## PtS (P4_2/mmc): reaching a target shear modulus by varying the share of Pt replaced by Pd

For PtS (P4_2/mmc), the share of Pt replaced by Pd is changed until the shear modulus comes to 35.4 GPa, within 0.7 GPa. Method: r2SCAN. Program: VASP 6.6.1. Runs are available only at 0, 25, 50, 75 and 100 %.

At 100 %, the first run gives 21.5 GPa.

The first run used the setting at the end of the range, and its value was too low. Only settings on one side remain. The next run uses 75 % and gives 24.6 GPa.

That step was too small. The next run goes further, to 50 %. It gives 28.3 GPa.

The last two runs, joined by a straight line, point to about 2 %. The closest available setting is 0 %, which gives 35.6 GPa.

This meets the target of 35.4 GPa. No further runs.